For GaIn3Se4 (P3m1), the strain along [1-100] under uniaxial stress is sought at which the mean nearest-neighbour distance equals 2.6099 Å within 0.0008 Å. All runs use PBE+D3(BJ) in VASP. Of all possible settings, only -2, -1, 0, +1 and +2 % are covered by calculations.

Starting at 0 % yields 2.6162 Å. It is known that stretching a crystal usually moves its atoms apart. With the current value too high, the next run uses -1 % and yields 2.6101 Å. That result meets the target of 2.6099 Å within the tolerance, so no further runs are needed.